**Search over biaxial strain in the (001) plane for a target mean nearest-neighbour distance in AlCuTe2 (I-42d)**

The biaxial strain in the (001) plane is sought at which AlCuTe2 (I-42d) has a mean nearest-neighbour distance of 2.6012 Å (tolerance 0.0010 Å). Runs are done with optB86b-vdW+U in VASP. The available settings are limited to -2.4, -1.6, -0.8 and 0 %, and no runs are possible in between.

Starting at -1.6 %, the result is 2.5944 Å.

The result so far is too low, and stretching a crystal usually moves its atoms apart. On that basis the search continues with -0.8 %, which returns 2.6009 Å.

The search ends here, since the result is close enough to the target. Total: two runs.